### Picking one of the crystals of three elements by its density

The task is to find, among 12 crystals of three elements, a crystal with a density of 8.345 g/cm³ give or take 0.300 g/cm³. We work through the candidates one by one, using PBE in GPAW 26.7.0. The following table gives the known mean atomic mass for every candidate.

```json
[
  {"candidate": "WMoSe6", "structure": "P4mm", "mean atomic mass (u)": 94},
  {"candidate": "LaIr2Si2", "structure": "I4/mmm", "mean atomic mass (u)": 116},
  {"candidate": "Hf3SiO8", "structure": "C2/m", "mean atomic mass (u)": 58},
  {"candidate": "In4CuPd", "structure": "I422", "mean atomic mass (u)": 105},
  {"candidate": "TiCrN2", "structure": "P4/mmm", "mean atomic mass (u)": 32},
  {"candidate": "NiAuB", "structure": "Pmn2_1", "mean atomic mass (u)": 89},
  {"candidate": "GaBAs2", "structure": "P-4m2", "mean atomic mass (u)": 58},
  {"candidate": "Ga5Sb2As3", "structure": "Cm", "mean atomic mass (u)": 82},
  {"candidate": "CoAgAs4", "structure": "R-3m", "mean atomic mass (u)": 78},
  {"candidate": "ZnGa2S4", "structure": "Aem2", "mean atomic mass (u)": 48},
  {"candidate": "Nb6AsP5", "structure": "Cm", "mean atomic mass (u)": 66},
  {"candidate": "YNiBi", "structure": "half-Heusler", "mean atomic mass (u)": 119}
]
```

When choosing among crystals of three elements, it helps that a higher mean atomic mass has mostly gone with a higher density in earlier results for such crystals. We let this guide the search.

Our first calculation is for Ga5Sb2As3, with a result of 5.163 g/cm³. That is too low, so next we take a crystal with a higher mean atomic mass: LaIr2Si2, whose mean atomic mass is 116 u. It gives 10.802 g/cm³. A linear estimate from the last two results suggests a mean atomic mass of roughly 101 u. In4CuPd, with 105 u, is the nearest candidate left, and its result is 8.463 g/cm³. That makes this crystal the one we wanted, and the search is done.